**Biaxial strain in the (001) plane needed for the target c-axis product of resistivity and mean free path of AlNi (CsCl type)**

We look for the biaxial strain in the (001) plane at which AlNi (CsCl type) has a c-axis product of resistivity and mean free path of 7.431 ×10⁻¹⁶ Ω m², within 0.010 ×10⁻¹⁶ Ω m². All runs use PBEsol in Quantum ESPRESSO. Calculations can be run at -1.5, -0.75, +0.75 and +1.5 % and at no other settings.

The first result, at −0.75 %, is 7.247 ×10⁻¹⁶ Ω m². Too low. One point gives no direction, so the second run is at −1.5 %, giving 7.140 ×10⁻¹⁶ Ω m². A straight line through the last two results meets the target at about +0.54 %, so we run at the nearest available setting, +0.75 %, and get 7.371 ×10⁻¹⁶ Ω m². The last two runs, joined by a straight line, point to about +1.33 %. The nearest setting available is +1.5 %, which gives 7.425 ×10⁻¹⁶ Ω m². The result meets the target of 7.431 ×10⁻¹⁶ Ω m² within tolerance, and the search is complete.